The objective is to find, among 14 films with (10-10) faces that contain silicon, a crystal whose work function is 4.59 eV within 0.05 eV. Each candidate is calculated separately with PBEsol in the unnamed plane-wave code. Earlier calculations provide the mean nearest-neighbour distance for each candidate. These values are given in the following table.

```
candidate           crystal structure                     film  mean nearest-neighbour distance (Å)
Co2PtSi6(10-10)                 P-3m1                   13.2 Å                               2.2834
TiReSi(10-10)                   P-62m                    7.8 Å                               2.4768
Ti2ReMoSi2(10-10)                   –   8 Å, Mo at the surface                               2.4794
Al5Ru3Si(10-10)                     –  15 Å, Si at the surface                               2.4842
Zr3Ti3SiGe2(10-10)              P-62m                   12.1 Å                               2.6377
Si3Ge6SnPb2(10-10)               P31m                    6.2 Å                               2.4557
MgSc2Cu3Si3(10-10)                  –  11 Å, Mg at the surface                               2.5252
Pt2Si(10-10)                    P-62m                    5.6 Å                               2.3775
Rh7Si2Pb5(10-10)                    –  11 Å, Si at the surface                               2.5373
Sc2CdCu3Si3(10-10)                  –  11 Å, Cd at the surface                               2.5204
ScCuSi(10-10)                   P-62m                   21.9 Å                               2.5323
LiSc2Cu3Si3(10-10)                  –  11 Å, Li at the surface                               2.4973
Ti2CoReSi2(10-10)                   –   8 Å, Co at the surface                               2.4027
Ti2ReWSi2(10-10)                    –    8 Å, W at the surface                               2.4873
```

The selection relies on a trend seen in earlier results for films with (10-10) faces that contain silicon: those with a larger mean nearest-neighbour distance mostly have a smaller work function.

The search begins with ScCuSi(10-10). Its work function is calculated as 3.19 eV.

The result lies below the target, so Co2PtSi6(10-10) is taken next because of its smaller mean nearest-neighbour distance of 2.2834 Å. It gives 4.94 eV.

The result lies above the target, so Pt2Si(10-10) is taken next because of its larger mean nearest-neighbour distance of 2.3775 Å. It gives 5.23 eV.

Contrary to the rule of thumb, the result for Pt2Si(10-10) is further from the target than before. This shows that the mean nearest-neighbour distance is not all that matters, and the search goes on. To lower the result, the next crystal has a larger mean nearest-neighbour distance: Ti2ReMoSi2(10-10), at 2.4794 Å. Its calculation gives 4.50 eV.

The linear estimate based on the last two results corresponds to a mean nearest-neighbour distance of approximately 2.4668 Å. The next candidate is therefore TiReSi(10-10), with 2.4768 Å, which gives 4.60 eV.

This is the crystal in question, and no further candidates are examined.